Calculations with PBE in VASP were used to locate the biaxial strain in the (10-10) plane at which the mean nearest-neighbour distance of VIr6Re (P-6m2) came to 2.667 Å, within 0.003 Å. Only the settings -1.5, -0.75, 0, +0.75 and +1.5 % were available for the calculations.

The first run, at 0 %, gave 2.698 Å. The result was too high, so the next setting was taken on the side indicated by the relation that stretching a crystal usually moves its atoms apart. −0.75 % was then calculated, giving 2.683 Å. Drawing a straight line through the last two points gave an estimate of about −1.55 %. The nearest available setting was −1.5 %, which gave 2.667 Å. The result was accordingly accepted as matching the target of 2.667 Å, and the search was stopped.